**Screening crystals that contain selenium by Young's modulus**

To find which of 16 crystals that contain selenium reaches a Young's modulus of 76.73 GPa within 1.00 GPa, calculations with Stillinger-Weber in LAMMPS are made candidate by candidate. The mean nearest-neighbour distance of each candidate is known from earlier calculations and is listed below.

| candidate | structure | mean nearest-neighbour distance (Å) |
|---|---|---|
| Hg5TeSeS3 | Imm2 | 2.5854 |
| Hg4Se3S | P-43m | 2.5812 |
| Zn3Te2Se | Imm2 | 2.5250 |
| Zn6Te3Se2S | P3m1 | 2.4969 |
| Cd5Te4Se | I-4m2 | 2.7565 |
| Hg4TeSe3 | P-43m | 2.6611 |
| Zn2Cd4Te3Se3 | Cm | 2.5766 |
| Zn6Se5S | Cm | 2.4205 |
| ZnHgSeS | Pmm2 | 2.4448 |
| Cd2Hg2Te2SeS | Pmm2 | 2.6340 |
| Cd4SeS3 | P3m1 | 2.5348 |
| Hg5SeS4 | Cm | 2.5447 |
| Cd4Te3Se | P-4m2 | 2.7446 |
| Cd4Te2SeS | P3m1 | 2.6472 |
| Zn5TeSeS3 | C222_1 | 2.4103 |
| Cd4TeSe2S | P3m1 | 2.6083 |

Since earlier results for crystals that contain selenium show a larger mean nearest-neighbour distance mostly going with a lower Young's modulus, the candidates are chosen accordingly.

1. First comes Cd5Te4Se, with a Young's modulus of 55.60 GPa.
2. That is too low, so a crystal with a smaller mean nearest-neighbour distance comes next: Hg5TeSeS3, whose mean nearest-neighbour distance is 2.5854 Å. It gives 51.59 GPa.
3. Contrary to the rule of thumb, Hg5TeSeS3 moved the result away from the target. The mean nearest-neighbour distance therefore does not decide everything, and the search continues. Next, because the value is too low, comes Zn5TeSeS3, whose mean nearest-neighbour distance of 2.4103 Å is smaller. Its result is 76.59 GPa.

The crystal thus meets the target within the tolerance, and the search ended.